**Search over strain along [110] under uniaxial stress for a target uniaxial stress of Cu7Ir (P4/mmm)**

The question here is at which strain along [110] under uniaxial stress the uniaxial stress of Cu7Ir (P4/mmm) comes within 0.2 GPa of 2.0 GPa. I answered it with PBEsol calculations in GPAW. Calculations are possible at -1.5, -0.75, +0.75 and +1.5 % only, and at no other setting.

A first calculation at -0.75 % gives -1.3 GPa. The current value is too low. From physics, more stretching needs more tensile stress. The next setting is therefore +0.75 %, and there the value is 1.2 GPa. A straight line through the last two runs reaches the target at about +1.23 %. The nearest setting available is +1.5 %, which gives 2.1 GPa. That result lies close enough to the target of 2.0 GPa, and the search stops after three runs.